Which of 11 crystals that contain lead has a quasiparticle mass enhancement within 0.10 of 4.12? Candidates are calculated one by one with PBEsol+DMFT in w2dynamics. The crystal structures were relaxed with PBEsol before these calculations. DMFT describes the paramagnet at 600 K. The maximum instantaneous d-shell moment of each candidate is known from earlier calculations and is listed below.

```
candidate	max. instantaneous moment of a d shell (μB)
MoPbO3 (cubic perovskite)	1.773
ZrFePb (Ima2)	1.831
FeGePb (Ima2)	2.111
FePb (P6/mmm)	2.317
FeSnPb (Ima2)	2.199
Sc2CoPb (P4/mmm)	1.441
Fe3Ge2Pb (P6/mmm)	1.919
CoPb (P6/mmm)	1.419
FeSiPb (Ima2)	1.951
InFePb (Ima2)	2.333
Fe3GePb2 (P-6m2)	2.124
```

For crystals that contain lead, earlier results link a larger maximum instantaneous d-shell moment with a larger quasiparticle mass enhancement in most cases. Candidates are picked on that basis.

The first candidate is Fe3GePb2, with a quasiparticle mass enhancement of 3.49. Below target. Next is FePb, chosen for its larger maximum instantaneous d-shell moment (2.317 μB), with the result 4.68. Joining the two most recent results by a straight line indicates a maximum instantaneous d-shell moment of about 2.226 μB. Among those left, FeSnPb (2.199 μB) lies nearest and gives 4.16. With this result the target of 4.12 is met, and the search stops after three runs.